Aim of this series: the strain along [0001] under uniaxial stress giving Hf5CN4 (R-3m) a density of 13.74 g/cm³ within 0.01 g/cm³, found from runs with PBEsol in VASP. Only the settings -2, -1, 0, +1 and +2 % were available for runs.

Run 1 was made at 0 % and gave 13.86 g/cm³.

The value so far was too high. Since stretching a crystal usually lowers its density, the next run used +1 %, on the side this pointed to, and gave 13.80 g/cm³.

Fitting a straight line to the last two runs gave about +2.0 %. The closest setting on hand, +2 %, was run next and gave 13.74 g/cm³.

The run at +2 % gave 13.74 g/cm³, which met the target of 13.74 g/cm³. This took three runs.